Which of 12 crystals of space group C2 reaches a minimum direct gap of 6.7 eV, to within 0.1 eV? Candidates are calculated in turn with LDA in CP2K 2026.2. The calculations rest on structures relaxed earlier with PBEsol. Known values of mean atomic mass for the candidates are as follows.

<table>
<tr><th>candidate</th><th>mean atomic mass (u)</th></tr>
<tr><td>YSc2Al3N6</td><td>28.65</td></tr>
<tr><td>Sc2GaInB2N6</td><td>31.68</td></tr>
<tr><td>SiO2</td><td>20.03</td></tr>
<tr><td>YSc2AlN4</td><td>32.73</td></tr>
<tr><td>Ga3In2N5</td><td>50.88</td></tr>
<tr><td>YSc2B3N6</td><td>24.61</td></tr>
<tr><td>Sc2Al2GaInN6</td><td>34.37</td></tr>
<tr><td>Si2GeSnO8</td><td>31.29</td></tr>
<tr><td>YSc2Ga3N6</td><td>39.34</td></tr>
<tr><td>ZrSi2Ge3N8</td><td>34.10</td></tr>
<tr><td>YSc2In3N6</td><td>50.61</td></tr>
<tr><td>Na8Ti3SnO12</td><td>26.59</td></tr>
</table>

For crystals of space group C2, earlier results link a higher mean atomic mass with a smaller minimum direct gap in most cases, which indicates where to look next.

First, YSc2B3N6 is calculated, giving a minimum direct gap of 2.2 eV. With the result below the target, the search moves to a lower mean atomic mass and takes SiO2 (20.03 u), which gives 6.7 eV. The search therefore ends here, with this crystal as the one sought.